The aim was to find, among 12 crystals that contain tungsten, a crystal whose formation energy equals -0.438 eV/atom to within 0.030 eV/atom. Each candidate was calculated in turn using PBE+D3(BJ) in VASP. Earlier calculations provide the volume per atom of each candidate. These are collected in the following table.

```
candidate  structure  volume per atom (Å³)
TiW3Se4S4      P-6m2                  18.8
WMoTe3Se        P3m1                  23.0
TaNbW2Se8      P-6m2                  20.6
VWMo2TeO7         Cm                  13.1
TiW2MoS8        Pmm2                  17.5
NbWSn2S8        P3m1                  19.9
PtWS4           C2/m                  18.2
WMoS4           Pmma                  17.3
ReWS4          P-3m1                  17.2
TiNbW2S8        P3m1                  17.9
NbWSeS3         Pmm2                  18.7
Re2WMoTe8         Pm                  24.4
```

In previous work on crystals that contain tungsten, crystals with a larger volume per atom were found for the most part to have a higher formation energy. This observation informed the order in which candidates were examined.

1. The initial candidate was Re2WMoTe8, whose formation energy came out at -0.074 eV/atom.
2. Since the value was too high, TaNbW2Se8 was calculated next, its volume per atom of 20.6 Å³ being smaller. The result was -0.679 eV/atom.
3. Joining the last two results by a straight line gives a volume per atom of approximately 22.1 Å³ for the target. The candidate nearest to this, WMoTe3Se (23.0 Å³), returned -0.271 eV/atom.

On the basis of the results obtained so far and the rule that guided the search, the sought crystal should have a volume per atom between 20.6 Å³ and 23.0 Å³. None of the untried candidates falls within this range. The closest value found was that of WMoTe3Se, at -0.271 eV/atom.